Setting the band gap of GaInP2 (P-4m2) by means of the biaxial strain in the (001) plane

Calculations with GPAW at the HSE06@PBE level were used to find the biaxial strain in the (001) plane for which the band gap of GaInP2 (P-4m2) lies within 0.01 eV of 1.57 eV. The crystal structures were relaxed beforehand with a different method, PBEsol. I could run the calculations only at the following settings: 0, +0.8, +1.6 and +2.4 %.

The first run, at 0 %, gave 1.75 eV.

At the extreme setting used first, the result came out too high. This left settings on one side only, and the following run, at +1.6 %, gave 1.67 eV.

The direction was correct, the distance not. At +2.4 %, further along, the result was 1.57 eV.

This falls within the tolerance, and the search was complete.